# The elastic constant C44 across crystals of space group I-42d that contain selenium and the choice of a candidate

Which of 9 crystals of space group I-42d that contain selenium has an elastic constant C44 of 32.99 GPa, to within 0.90 GPa? To answer this, the elastic constant C44 is calculated candidate by candidate with r2SCAN, using VASP 6.6.1. The table below gives, for each candidate, the mean nearest-neighbour distance obtained in earlier calculations.

| candidate | mean nearest-neighbour distance (Å) |
|---|---|
| AlCuSe2 | 2.4071 |
| Cd2TeSe | 2.7105 |
| SiSe2 | 2.2890 |
| InCuSe2 | 2.4725 |
| GaCuSe2 | 2.4149 |
| Ga2GeSe | 2.4565 |
| Ga2SiSe | 2.4278 |
| GaAgSe2 | 2.4796 |
| Mg2TeSe | 2.6370 |

In earlier results for crystals of space group I-42d that contain selenium, those with a larger mean nearest-neighbour distance have mostly shown a lower elastic constant C44, and the selection of candidates relies on this.

The search starts with Ga2GeSe, whose elastic constant C44 is calculated to be 44.83 GPa. Since the result lies above the target, we turn to a crystal with a larger mean nearest-neighbour distance, namely Mg2TeSe at 2.6370 Å. It gives 22.90 GPa. This is too low, so the next candidate should have a smaller mean nearest-neighbour distance. We choose GaAgSe2, whose mean nearest-neighbour distance is 2.4796 Å, and obtain 20.93 GPa. For GaAgSe2 the result departs from the target instead of approaching it, so the mean nearest-neighbour distance cannot be all that matters. The search goes on from here. Since the result lies below the target, we turn to a crystal with a smaller mean nearest-neighbour distance, namely InCuSe2 at 2.4725 Å. It gives 33.08 GPa. With this value inside the tolerance, the crystal sought has been found, and the search ends after four runs.